**A target minimum direct gap among crystals that contain molybdenum**

Among 9 crystals that contain molybdenum, I searched for one whose minimum direct gap is 1.558 eV to within 0.020 eV. Each candidate was calculated separately with SCAN in VASP 6.6.1. Structural relaxation was done separately, with r2SCAN+rVV10, before these runs.

For every candidate, the mean atomic mass was known beforehand. It is listed below.

| candidate | mean atomic mass (u) |
|---|---|
| WMoTe4 (P-6m2) | 131.70 |
| MoTe2 (P6_3/mmc) | 117.05 |
| W2Mo2Te5Se2S (Cm) | 115.63 |
| ZnMoO4 (I4_1/a) | 37.55 |
| WMoSe4 (P-6m2) | 99.28 |
| WMoS4 (P-6m2) | 68.01 |
| WMo3Te8 (Imm2) | 124.37 |
| Mo4Te4Se3S (Cm) | 96.93 |
| WMo3Te5S3 (Cm) | 100.49 |

Earlier results for crystals that contain molybdenum show that those with a higher mean atomic mass mostly have a smaller minimum direct gap. I use this to guide the choice.

I began with W2Mo2Te5Se2S, whose minimum direct gap I calculated as 1.016 eV. To bring the value up, I picked WMoS4, with a lower mean atomic mass (68.01 u), and got 1.549 eV. This crystal is the one I was looking for.